At which share of Sb replaced by P does AlSb (zinc blende) have a maximum zone-centre vibration frequency of 433.5 cm⁻¹, to within 5.0 cm⁻¹? We address this with PET-OMAD-S calculations in UPET 0.3.1. Only the settings 0, 25, 50, 75 and 100 % were available for the runs.

At 50 %, the calculation yields 385.1 cm⁻¹.

The value falls short of the target. A second run at 0 % is needed to find the direction. It yields 339.9 cm⁻¹.

Reversing direction, we run at 75 %. It returns 402.7 cm⁻¹.

The target has not yet been reached in this direction. We go on to 100 %. The result is 431.4 cm⁻¹.

This value meets the target of 433.5 cm⁻¹ within the tolerance. The search is complete.

All runs are collected in the following table. They appear in the order in which they were carried out.

| share replaced (%) | max. vibration at Γ (cm⁻¹) |
|---|---|
| 50 | 385.1 |
| 0 | 339.9 |
| 75 | 402.7 |
| 100 | 431.4 |